This search looks for the strain along [110] under uniaxial stress at which the transverse strain of PbCl2 (fluorite) hits 0.62 % to within 0.10 %, using PBEsol as implemented in the unnamed code. The setup allows runs at -3, -1.5, +1.5 and +3 % and at nothing in between.

Starting point: -3 %, which gives 1.23 %. Our last value was too high, and since a crystal that is stretched in one direction usually shrinks across it, we know where to look next. The run at +1.5 % gives -0.57 %. A linear estimate from the last two runs points to about -1.5 %. We run at the closest available setting, -1.5 %, and get 0.60 %. The result lies within the tolerance, and we stop the search at this point.